### Finding the pressure at which ScS (rock salt) reaches a target density

The task is to find the pressure at which ScS (rock salt) has a density of 3.933 g/cm³, to within 0.010 g/cm³. Calculations with LDA, performed in CP2K 2026.2, provide the answer. Calculations can be carried out only at the following settings: 0, 2, 4 and 8 GPa.

A first calculation is made at 0 GPa. The result is 3.872 g/cm³. The value obtained so far is too low. Since pressure raises the density, the next run uses 4 GPa, which gives 3.991 g/cm³. The last two runs suggest, by a linear estimate, a setting of about 2.1 GPa. The closest one available is 2 GPa, and it yields 3.933 g/cm³. This result lies within the tolerance of the target, and the search ends here.